For CsBSe3 (P2_1/c), runs with SevenNet-0 in SevenNet 0.13.0 were used to locate the share of B replaced by Ga that gives a mean nearest-neighbour distance of 2.406 Å ± 0.010 Å. Results exist for the settings 0, 25, 50, 75 and 100 % only. Intermediate settings were not computed.

The search begins at 100 %, where the result is 2.691 Å. A value that is too high at the outermost setting leaves only one direction open. This was the outcome of the first run, and the search continued with 75 %, which gave 2.595 Å. On a straight line through the last two results, the target lies at approximately 26 %. At 25 %, the closest available setting, the value is 2.454 Å. From the last two points, a linear estimate puts the target at roughly 8 %. The nearest setting is 0 %, where the result is 2.401 Å. The search therefore ends, having required four runs in total.

All of the runs described in this section appear in the table below, ordered as they were performed.

| share replaced (%) | mean nearest-neighbour distance (Å) |
|---|---|
| 100 | 2.691 |
| 75 | 2.595 |
| 25 | 2.454 |
| 0 | 2.401 |